Among 9 lead-doped crystals, the one with a substitution energy of 2.185 eV, within 0.200 eV, is sought. The substitution energy is calculated for one candidate at a time with PBEsol in Quantum ESPRESSO 7.5. The distance to the site's neighbours of each candidate, known from earlier calculations, is listed in the following table.

```
candidate,crystal structure,defect,mean distance to neighbours (Å)
AlGa2InO6,R3,"Pb-doped, cell of 40 atoms",2.3136
GaInTe2,R-3m,"Pb-doped, cell of 28 atoms",3.1264
Li2TaNbO6,R3,"Pb-doped, cell of 40 atoms",2.5014
TaB2,P6/mmm,"Pb-doped, cell of 24 atoms",2.5574
MoN,P6_3/mmc,"Pb-doped, cell of 32 atoms",2.3642
NiPdSiGe,Pm,"Pb-doped, cell of 32 atoms",2.7358
YGa2InN4,I-4,"Pb-doped, cell of 32 atoms",2.2798
Zr4Ti4N5,P-4m2,"Pb-doped, cell of 26 atoms",2.7045
TlPF6,R-3m,"Pb-doped, cell of 32 atoms",3.0813
```

The choice of the next candidate was guided by earlier results for lead-doped crystals, according to which the substitution energy mostly falls as the distance to the site's neighbours rises.

The search is started with Pb-doped TaB2, which gives 8.239 eV. This result is too high, so a crystal with a larger distance to the site's neighbours is taken next: Pb-doped GaInTe2, with a distance to the site's neighbours of 3.1264 Å. It gives 0.228 eV. Assuming a linear relation between the last two points, the target corresponds to a distance to the site's neighbours of roughly 2.9874 Å. Among the candidates left, Pb-doped TlPF6 is closest at 3.0813 Å, and it yields 2.315 eV. For Pb-doped TlPF6, the calculated 2.315 eV meets the target of 2.185 eV, so no further candidates are calculated.